Searching among crystals of space group Cmc2_1 for a given effective hole mass

The target is an effective hole mass of 1.896 mₑ, within 0.100 mₑ, among 16 crystals of space group Cmc2_1. Each candidate is calculated separately with PBEsol in VASP. The table lists the band gap of each candidate from earlier calculations.

| candidate | band gap (eV) |
|---|---|
| Zn3TeS2 | 1.8 |
| ZnCd2Te3 | 0.8 |
| YInPb2Se5 | 1.3 |
| In3AsP2 | 0.3 |
| Zn3Te2S | 1.5 |
| Mg2CdSe2S | 2.0 |
| Ba2YInSe5 | 1.1 |
| RbNaS3 | 1.2 |
| Cd3Se2S | 0.7 |
| Si2P2O | 1.3 |
| Li2S3 | 1.4 |
| CsKS3 | 1.4 |
| LuTaO4 | 3.5 |
| La2Hf2O7 | 4.0 |
| SiSn2C3 | 2.2 |
| B3AsP2 | 0.9 |

In earlier results for crystals of space group Cmc2_1, band gap and effective hole mass mostly rise together, a larger band gap coming with a larger effective hole mass. The next candidate is chosen accordingly.

The first candidate is B3AsP2, with an effective hole mass of 0.337 mₑ. Too low. Moving to a larger band gap, the next candidate is SiSn2C3 (2.2 eV), which yields 0.451 mₑ. That is too low, so a crystal with a larger band gap comes next: LuTaO4, with 3.5 eV. It gives 1.846 mₑ. That meets the target of 1.896 mₑ, and the search stops after three runs.